Which of 10 crystals of space group I4mm that contain oxygen has a band gap of 2.196 eV, within 0.090 eV? Candidates were calculated one after another with PBE+D3(BJ) in VASP. Values of the volume per atom from earlier calculations are available for all candidates and are collected in the table below.

```
candidate   volume per atom (Å³)
Ca3AsPO7                   11.96
ZnPb3O4                    19.03
ZnSn7O8                    17.18
Mg3PbO4                    16.40
CaZnSn2O4                  17.61
CuSnO2                     15.69
Mg2SnPbO4                  17.22
Ca3TaBiO7                  16.16
Bi4Br3ClO4                 20.41
CdSnO2                     18.38
```

Guided by earlier results for crystals of space group I4mm that contain oxygen, candidates were chosen on the basis that a larger volume per atom mostly goes with a larger band gap among them. For CdSnO2, the first candidate, the calculated band gap is 0.664 eV. The result falls short of the target. Moving to a larger volume per atom, we calculated Bi4Br3ClO4 (20.41 Å³) and obtained 2.244 eV. The search among crystals stopped here, with the sought crystal identified after two runs.